Adjustment of the mean nearest-neighbour distance of Zr2AlN (P6_3/mmc) by thickness of a film with (10-10) faces

The following runs, performed with PBEsol in Quantum ESPRESSO, seek the thickness of a film with (10-10) faces that brings the mean nearest-neighbour distance of Zr2AlN (P6_3/mmc) to 2.3535 Å, with a tolerance of 0.0030 Å. Calculations are available only at the following settings: 5.6, 8.4, 11.2 and 14 Å.

The first run, at 11.2 Å, gives 2.3765 Å. The value is too high, and one run alone does not indicate how the setting should change. A second calculation at 5.6 Å yields 2.3268 Å. With the target enclosed by the runs at 5.6 Å and 11.2 Å, the following calculation is made at the intermediate setting 8.4 Å, giving 2.3538 Å. This is close enough to the target of 2.3535 Å to satisfy the tolerance. The search therefore ends, having required three runs.

The following table records every run discussed here, in the sequence of execution.

| thickness (Å) | mean nearest-neighbour distance (Å) |
|---|---|
| 11.2 | 2.3765 |
| 5.6 | 2.3268 |
| 8.4 | 2.3538 |